The question is which of 12 potassium-doped crystals has a substitution energy of 2.728 eV, within 0.100 eV. The substitution energy is calculated with PET-MAD-S 1.6 in UPET, one candidate at a time. The table below lists the distance to the site's neighbours of each candidate, as known from earlier calculations.

| candidate | crystal structure | defect | mean distance to neighbours (Å) |
|---|---|---|---|
| Cs2LiIrC6N6 | Fm-3m | K-doped, cell of 32 atoms | 3.830 |
| Rb2SnBr6 | Fm-3m | K-doped, cell of 36 atoms | 3.768 |
| Ba2SrSi6 | P-1 | K-doped, cell of 36 atoms | 3.702 |
| SrCd | CsCl type | K-doped, cell of 32 atoms | 3.558 |
| RbCu4S3 | P4/mmm | K-doped, cell of 32 atoms | 3.661 |
| Rb4Au7Sn2 | R-3m | K-doped, cell of 26 atoms | 3.871 |
| BaPd2As2 | I4/mmm | K-doped, cell of 25 atoms | 3.509 |
| LaVGe3 | P6_3/mmc | K-doped, cell of 30 atoms | 3.166 |
| BaGa6Ir | P4/mmm | K-doped, cell of 32 atoms | 3.434 |
| SrCu4As2 | R-3m | K-doped, cell of 28 atoms | 3.393 |
| LaPd2Sb2 | P4/nmm | K-doped, cell of 30 atoms | 3.609 |
| BaSrZrGeO6 | F-43m | K-doped, cell of 40 atoms | 2.846 |

To pick the next candidate, it helps that earlier results for potassium-doped crystals show the substitution energy mostly falling as the distance to the site's neighbours rises: a larger distance to the site's neighbours tends to mean a lower substitution energy.

The first candidate is K-doped Ba2SrSi6, and its substitution energy comes out as 1.070 eV. With the last result too low, K-doped LaVGe3 follows (distance to the site's neighbours 3.166 Å, which is smaller), and it gives 2.671 eV. This crystal matches 2.728 eV within tolerance, which ends the search.